Identification of a crystal with a prescribed longitudinal speed of sound among crystals that contain phosphorus

The task is to identify which of 11 crystals that contain phosphorus has a longitudinal speed of sound of 4.7 km/s within 0.1 km/s. Candidates are calculated one after another with PET-OMAD-S+D3(BJ), using UPET.

Values of mean nearest-neighbour distance from earlier calculations are given below for all candidates.

| candidate | structure | mean nearest-neighbour distance (Å) |
|---|---|---|
| Al3In5P4N4 | P3m1 | 2.1849 |
| Ga4In4As7P | Pm | 2.4644 |
| Al2Ga3As2P3 | R3m | 2.3622 |
| Al3Ga2InAs3P3 | Cm | 2.3782 |
| AlGa2P3 | I-4m2 | 2.3371 |
| InP | wurtzite | 2.5196 |
| In5As2P3 | Imm2 | 2.5370 |
| Ga5As3P2 | Imm2 | 2.3602 |
| Al5InP6 | P3m1 | 2.3583 |
| ZnSiAsP | P-4 | 2.3009 |
| AlIn2AsP2 | P3m1 | 2.4677 |

In earlier results for crystals that contain phosphorus, the mean nearest-neighbour distance and the longitudinal speed of sound mostly change in opposite directions. This relation, limited to crystals that contain phosphorus, served as a guide in the search. For Al2Ga3As2P3, the first candidate, the longitudinal speed of sound is calculated to be 5.7 km/s. This result is too high, so a crystal with a larger mean nearest-neighbour distance is taken next: AlIn2AsP2, with a mean nearest-neighbour distance of 2.4677 Å. It gives 4.9 km/s. A linear estimate from the two most recent results points to a mean nearest-neighbour distance of about 2.4941 Å. The nearest remaining candidate is InP, with 2.5196 Å, for which 4.7 km/s is obtained. This crystal is thus the one sought, and no further candidates were calculated. In total, three runs were made.